We searched for the strain along [0001] under uniaxial stress that brought the density of Mo2As2O (R-3m) to 5.99 g/cm³, within 0.01 g/cm³, using PBEsol calculations in VASP. The available settings were -1.5, 0, +1.5 and +3 %, and no runs were made at other values.

The first run, at 0 %, gave 6.08 g/cm³. The result was too high, and it is known that stretching a crystal usually lowers its density. The search therefore moved to +1.5 %, which gave 5.99 g/cm³. That result was close enough to 5.99 g/cm³, so the search stopped after two runs.